## Screening of films with (0001) faces for a given ionisation energy

Candidates are taken from 12 films with (0001) faces and calculated one by one with GPAW at the HSE06@PBE level, until one has an ionisation energy within 0.100 eV of 2.424 eV. Structure relaxation was carried out with PBEsol prior to the calculations reported here.

Table: band gap per candidate, from earlier calculations.

```json
[
  {"candidate": "Si3F(0001)", "crystal structure": "–", "film": "10 Å, H-capped, F at the surface", "band gap (eV)": 1.314},
  {"candidate": "La2O3(0001)", "crystal structure": "P-3m1", "film": "12.1 Å", "band gap (eV)": 5.607},
  {"candidate": "Sr3GaN3(0001)", "crystal structure": "P6_3/m", "film": "13.4 Å", "band gap (eV)": 1.581},
  {"candidate": "Si5Se2O8(0001)", "crystal structure": "–", "film": "9 Å, Se at the surface", "band gap (eV)": 3.564},
  {"candidate": "CaCd2Sb2(0001)", "crystal structure": "–", "film": "8 Å, Cd at the surface", "band gap (eV)": 1.436},
  {"candidate": "LiNbO3(0001)", "crystal structure": "R-3", "film": "4.7 Å", "band gap (eV)": 6.050},
  {"candidate": "Rb3Sb(0001)", "crystal structure": "P6_3/mmc", "film": "16.7 Å", "band gap (eV)": 0.723},
  {"candidate": "CaMg2Bi2(0001)", "crystal structure": "P-3m1", "film": "7.6 Å", "band gap (eV)": 1.311},
  {"candidate": "MgSnO3(0001)", "crystal structure": "R-3", "film": "9.4 Å", "band gap (eV)": 4.685},
  {"candidate": "SiSn(0001)", "crystal structure": "P6_3/mmc", "film": "6.9 Å, H-capped", "band gap (eV)": 1.319},
  {"candidate": "Al3InO6(0001)", "crystal structure": "–", "film": "9 Å, In at the surface", "band gap (eV)": 3.595},
  {"candidate": "Al8In2O15(0001)", "crystal structure": "–", "film": "11 Å, In at the surface", "band gap (eV)": 3.686}
]
```

In earlier results for films with (0001) faces, band gap and ionisation energy mostly rise together: a larger band gap means a higher ionisation energy. This informs which candidate is tried.

The first candidate is CaMg2Bi2(0001). Its ionisation energy is 4.170 eV. The result exceeds the target. The next choice, Rb3Sb(0001), has a smaller band gap of 0.723 eV and gives 2.453 eV. This is the crystal being searched for, and the search ends.